## Identifying a crystal with a prescribed density among crystals that contain iodine

To find a crystal among 11 crystals that contain iodine whose density equals 5.35 g/cm³ within 0.09 g/cm³, we calculated the density candidate by candidate using PBEsol in the unnamed plane-wave code.

As a guide to the search, the table below lists the mean atomic mass of each candidate, which is already known.

```
candidate                  mean atomic mass (u)
NaI (NiAs type)                           74.95
RbHgI3 (cubic perovskite)                133.35
CuI (P4/nmm)                              95.22
CsI (Pm)                                 129.91
KI (NiAs type)                            83.00
BeI2 (Ibam)                               87.60
VI3 (P6_3/mmc)                           107.91
CuI (rock salt)                           95.22
CsPbI3 (cubic perovskite)                144.16
TlSnI3 (Cmcm)                            140.76
Cs2SnI6 (Fm-3m)                          127.33
```

Since earlier results for crystals that contain iodine show that a higher density is mostly found where the mean atomic mass is higher, the search was directed accordingly.

The search started with VI3, whose density comes out as 4.41 g/cm³. This is below the target, so we turned to a crystal with a higher mean atomic mass, namely Cs2SnI6 (127.33 u), which gives 4.94 g/cm³. A straight line through the last two results puts the target at a mean atomic mass of about 142.35 u. Of those left, TlSnI3 comes nearest (140.76 u), and it gives 6.08 g/cm³. A straight line through the last two results puts the target at a mean atomic mass of about 132.16 u. Of the candidates left, RbHgI3 comes nearest, with 133.35 u. It gives 5.38 g/cm³. Its value matches the target of 5.35 g/cm³ within the tolerance, so this is the crystal that was sought.